Searching crystals that contain molybdenum for a given density

This section looks for one among 11 crystals that contain molybdenum with a density of 6.9 g/cm³, within 0.1 g/cm³. Candidates are calculated one at a time with r2SCAN+D3(BJ) in VASP 6.6.1. The table lists each candidate with its mean atomic mass, which is already known.

```
candidate,structure,mean atomic mass (u)
ReWMoS6,Cm,73
Ta3MoSeS7,P3m1,79
HfMo2O8,C2/m,45
TaMoSeS3,P3m1,75
TaMoSe2S2,P3m1,83
WMoSe2S2,Cm,84
MoO2,fluorite,43
ReMo3S8,Imm2,61
MoSnS4,P-6m2,57
WMoS4,Cm,68
ZrHfMo2S8,Pm,60
```

Among crystals that contain molybdenum, the mean atomic mass and the density mostly rise together. So a higher mean atomic mass points to a higher density. This guides the next choice.

The search begins with WMoSe2S2, which gives 7.2 g/cm³.

This is too high. So the next candidate should have a lower mean atomic mass. It is Ta3MoSeS7, with a mean atomic mass of 79 u. It gives 6.7 g/cm³.

On a straight line through the last two points, the target lies at a mean atomic mass of about 81 u. TaMoSe2S2, with 83 u, is nearest among those left. Its result is 6.9 g/cm³.

This crystal is the one sought. The search took three runs.